## The surface energy of Ag (P6_3/mmc) as a function of the thickness of a film with (10-11) faces

A search was made for the thickness of a film with (10-11) faces at which the surface energy of Ag (P6_3/mmc) equals 1.375 J/m² to within 0.002 J/m², using r2SCAN+D3(BJ) as implemented in the unnamed plane-wave code. Calculations are available only at 4.2, 6.6, 9 and 11.4 Å, so the search is confined to these settings.

The first calculation, at 9 Å, gives 1.370 J/m². The result lies below the target. To find out which way to go, a further run at 6.6 Å was performed, which gives 1.357 J/m².

The value moved away from the target, and the search therefore turns to 11.4 Å, on the opposite side, yielding 1.376 J/m². This lies within the tolerance, and the search ended there.